**Selecting among films with (101) faces by maximum atomic spin moment**

The goal is a maximum atomic spin moment of 3.029 μB, within 0.100 μB, and the candidates are 11 films with (101) faces. Calculations with PBE in GPAW are done for one candidate at a time.

Previous calculations provide the mean nearest-neighbour distance for all candidates, summarised here.

```json
[
  {"candidate": "Ce2TeO2(101)", "crystal structure": "I4/mmm", "film": "3.9 Å", "mean nearest-neighbour distance (Å)": 2.397},
  {"candidate": "Mn2GaHg(101)", "crystal structure": "–", "film": "9 Å, Hg at the surface", "mean nearest-neighbour distance (Å)": 2.641},
  {"candidate": "KFe2As2(101)", "crystal structure": "I4/mmm", "film": "7.2 Å", "mean nearest-neighbour distance (Å)": 2.525},
  {"candidate": "LaMn2Si2(101)", "crystal structure": "I4/mmm", "film": "11.3 Å", "mean nearest-neighbour distance (Å)": 2.503},
  {"candidate": "SrCo2As2(101)", "crystal structure": "I4/mmm", "film": "11.3 Å", "mean nearest-neighbour distance (Å)": 2.458},
  {"candidate": "SrFe2BiAs(101)", "crystal structure": "–", "film": "8 Å, Bi at the surface", "mean nearest-neighbour distance (Å)": 2.569},
  {"candidate": "Co2B(101)", "crystal structure": "I4/mcm", "film": "6.5 Å", "mean nearest-neighbour distance (Å)": 2.047},
  {"candidate": "LaCo2As2(101)", "crystal structure": "I4/mmm", "film": "11.4 Å", "mean nearest-neighbour distance (Å)": 2.445},
  {"candidate": "CaCo2As2(101)", "crystal structure": "I4/mmm", "film": "11.2 Å", "mean nearest-neighbour distance (Å)": 2.422},
  {"candidate": "Mn2AlGa(101)", "crystal structure": "–", "film": "9 Å, Al at the surface", "mean nearest-neighbour distance (Å)": 2.623},
  {"candidate": "MnGa(101)", "crystal structure": "P4/mmm", "film": "10.9 Å", "mean nearest-neighbour distance (Å)": 2.634}
]
```

In earlier results for films with (101) faces, the mean nearest-neighbour distance and the maximum atomic spin moment mostly rise together, so that a larger mean nearest-neighbour distance tends to mean a larger maximum atomic spin moment. The candidates are picked with this in mind.

A first calculation for LaCo2As2(101) gives a maximum atomic spin moment of 0.809 μB. Since the value is too low, the next choice is Mn2GaHg(101), with a larger mean nearest-neighbour distance of 2.641 Å. The result is 3.293 μB. From the last two results, a straight line reaches the target at a mean nearest-neighbour distance of roughly 2.620 Å. The remaining candidate closest to this is Mn2AlGa(101), at 2.623 Å, and it gives 2.918 μB. This is too low, so the next candidate has a larger mean nearest-neighbour distance: MnGa(101), whose mean nearest-neighbour distance is 2.634 Å. It gives 2.977 μB. The result lies within the tolerance, which makes this the crystal the search set out to find.